Which of 13 films that contain nitrogen has an electron affinity of 5.15 eV, within a tolerance of 0.10 eV? To answer this, the electron affinity is computed for each candidate in turn with LDA in Quantum ESPRESSO. The mean nearest-neighbour distances of the candidates are known from previous calculations and are given below.

```
candidate           crystal structure                    film  mean nearest-neighbour distance (Å)
AlGaInN3(001)                    P2_1                  14.6 Å                                1.901
P3N5(100)                        Imm2                   5.2 Å                                1.568
Y2Ga5In3N10(11-20)                  –   8 Å, Y at the surface                                1.958
YScAlN3(11-20)                   P3m1                   4.7 Å                                2.037
Ge3N4(0001)                    P6_3/m                   4.6 Å                                1.773
TaNO(001)                      P2_1/c                   5.1 Å                                1.929
Sc2AlN3(001)                     Cmcm                   8.7 Å                                2.064
ScAlN2(110)                    P4/mmm                  12.8 Å                                2.071
Ga3As2N(10-10)                      –  10 Å, N at the surface                                2.178
Sc3AlIn2N6(100)                  C2/m                  14.1 Å                                2.109
B5P3N2(110)                         –   8 Å, N at the surface                                1.729
YSc5N6(100)                      C2/m                   9.6 Å                                2.089
B2PN(11-20)                       R3m                   7.2 Å                                1.620
```

Earlier results for films that contain nitrogen show that those with a larger mean nearest-neighbour distance mostly have a smaller electron affinity, and this tendency guides the choice of candidates.

Starting with Y2Ga5In3N10(11-20), the calculated electron affinity amounts to 2.73 eV.

Because this value is below the target, the next calculation concerns P3N5(100), whose mean nearest-neighbour distance is smaller, at 1.568 Å. It returns 5.22 eV.

With this value the search is complete, as this crystal meets the requirement.